## Strain normal to the plane of NaLaSn2O6 (I-42m) as a function of biaxial strain in the (110) plane

Which biaxial strain in the (110) plane gives NaLaSn2O6 (I-42m) a strain normal to the plane of 0.73 % within 0.10 %? Calculations with MACE-MPA-0 in MACE answer this. Runs are restricted to -2, -1, +1 and +2 %, with no intermediate settings possible.

Starting from -2 % gives 1.48 %. Because a crystal that is stretched in a plane usually gets thinner across it, a value that is too high points to +1 % as the next setting. That run gives -0.67 %. A linear estimate from the last two points gives about -1.0 %. The closest setting available, -1 %, gives 0.71 %. With the result this close to 0.73 %, within the tolerance, no further runs are needed. The search took three runs.